# Finding the biaxial strain in the (0001) plane that gives Si3Sn (P3m1) a wanted bulk modulus

Calculations with PBEsol in Quantum ESPRESSO 7.5 are used to determine the biaxial strain in the (0001) plane at which the bulk modulus of Si3Sn (P3m1) comes to 63 GPa, within a tolerance of 1 GPa. Runs can be made at -2, -1, 0, +1 and +2 %, but not at values in between or beyond these.

We begin at 0 %, where the calculation yields 74 GPa. The value so far lies above the target. Since one run cannot show the direction to go, we try -2 % next and obtain 84 GPa. A straight line through the last two runs reaches the target at about +2.2 %. The nearest available setting is +2 %, and there the result is 63 GPa. This lies within the tolerance of the target, so the search ends here.